Screening crystals of space group I-4m2 for a specified effective electron mass

Which of 8 crystals of space group I-4m2 has an effective electron mass of 0.12 mₑ, to within 0.01 mₑ? To answer this, the effective electron mass is calculated with PBEsol in VASP for one candidate at a time.

The candidates, together with their minimum direct gaps from earlier calculations, are listed below.

\begin{tabular}{lr}
\hline
candidate & minimum direct gap (eV) \\
\hline
Al2InSb2As & 0.344 \\
Mg5Se4S & 2.594 \\
ScPbSe2I & 1.085 \\
Sc2AlInN4 & 1.498 \\
Al5In2N7 & 1.707 \\
RbScH4 & 2.115 \\
MgZn2O3 & 1.373 \\
Al2InSbP2 & 0.872 \\
\hline
\end{tabular}

The choice is guided by a trend in earlier results for crystals of space group I-4m2: those with a larger minimum direct gap mostly show a larger effective electron mass. The search begins with RbScH4, whose effective electron mass is calculated to be 0.78 mₑ. This result is too high, so a crystal with a smaller minimum direct gap is taken next: Al2InSb2As, with a minimum direct gap of 0.344 eV. It gives 0.04 mₑ. The result lies below the target. A candidate with a larger minimum direct gap is therefore selected, namely Al2InSbP2, at 0.872 eV, and its calculation yields 0.19 mₑ. The search concluded without a result after three runs. Taken together with the guiding criterion, the computed values indicate a minimum direct gap between 0.344 eV and 0.872 eV for the sought crystal, but no untried candidate lies within that range. Of the crystals studied, Al2InSbP2 came nearest, with 0.19 mₑ.